**Search over share of K replaced by Na for a wanted density in CsK3 (P4/mmm)**

For CsK3 (P4/mmm), find the share of K replaced by Na that gives a density of 1.58 g/cm³, within 0.02 g/cm³. Method PBE+D3(BJ), program CP2K 2026.2. Runs are possible only at 0, 33.3, 66.7 and 100 %.

At 0 % the result is 1.32 g/cm³. Since the first run already sat at an end of the range and came out too low, the search can only move the other way. 66.7 % gives 1.57 g/cm³. This lies within tolerance. No further runs are needed.